Which of 16 crystals of space group P4/nmm has a bulk modulus of 50.2 GPa, within 9.0 GPa? We answer this by calculating candidates one by one with PBEsol in VASP.

We begin from the mean nearest-neighbour distance of each candidate, known from earlier calculations and shown in the table below.

| candidate | mean nearest-neighbour distance (Å) |
|---|---|
| HfGeS | 2.62 |
| YScN2 | 2.24 |
| Cu2Ge | 2.45 |
| ZrAg | 2.88 |
| LaAgSb2 | 3.00 |
| KNaTe | 3.24 |
| Na2ScH4ClO4 | 1.41 |
| TaNbN | 2.20 |
| TaNi | 2.56 |
| SrMgSi | 2.95 |
| CaMgSi | 2.86 |
| CsKS | 3.20 |
| TaMo | 2.75 |
| NaHgSb | 3.04 |
| TaPd | 2.68 |
| HfAg | 2.85 |

In earlier results for crystals of space group P4/nmm, the mean nearest-neighbour distance and the bulk modulus mostly move in opposite directions, those with a larger mean nearest-neighbour distance having a lower bulk modulus. We follow this trend in choosing. A first calculation for HfGeS yields a bulk modulus of 139.7 GPa. Being above the target, this points to a larger mean nearest-neighbour distance, so we try NaHgSb at 3.04 Å. It yields 29.5 GPa. The last two results, taken along a straight line, point to a mean nearest-neighbour distance of about 2.96 Å. Among those left, SrMgSi with 2.95 Å is nearest, and it gives 45.2 GPa. SrMgSi meets the target with 45.2 GPa, after three runs in total.